For ThLaW2B8 (Amm2), the aim is to find the biaxial strain in the (001) plane at which the strain normal to the plane comes to -0.7 %, within 0.1 %, using SevenNet-0 calculations in SevenNet. Within this work, runs are possible at -1.5, -0.75, +0.75 and +1.5 % and at no other settings.

First, -1.5 % is tried, giving 1.4 %.

It is known that a crystal that is stretched in a plane usually gets thinner across it. With the present value too high, the next run therefore uses -0.75 %, which yields 0.7 %.

A straight line through the last two runs reaches the target at about +0.75 %. The nearest available setting is +0.75 %, and it gives -0.6 %.

With this value inside the tolerance, the search is complete after three runs.

All of the runs described so far are summarised below, in the sequence in which they were performed.

| strain (%) | normal strain (%) |
|---|---|
| -1.5 | 1.4 |
| -0.75 | 0.7 |
| 0.75 | -0.6 |